Calculations with SCAN in GPAW 26.7.0 were used to find the pressure that brings the mean nearest-neighbour distance of AlIn2SbAs2 (P3m1) to 2.5535 Å within 0.0030 Å. Within this data set, the setting takes the values 0, 2, 4 and 6 GPa only.

Starting at 0 GPa, the calculation gives 2.5781 Å.

Because pressure usually brings the atoms closer together and the present value is too high, setting 4 GPa was taken next. It gave 2.5294 Å.

The last two results, connected by a straight line, meet the target at about 2.0 GPa. At 2 GPa, the closest available setting, the result is 2.5521 Å.

This is within the tolerance, and the search ends after three runs.